The question is this. At which strain along [0001] under uniaxial stress does the volume per atom of Ga5InAsP5 (P3m1) reach 22.13 Å³, within 0.02 Å³? We answer it with calculations using PBE in ABINIT 10.8.3. The choice is restricted. Runs are possible at -1, 0, +1 and +2 %, and not at values in between.

At 0 %, the starting point, the value comes out as 22.26 Å³. Here the result is too high. Since stretching a crystal usually gives it more volume, we can tell where to look rather than guess. The next run uses -1 %, and it yields 22.12 Å³. We are now within the tolerance, and the search is complete.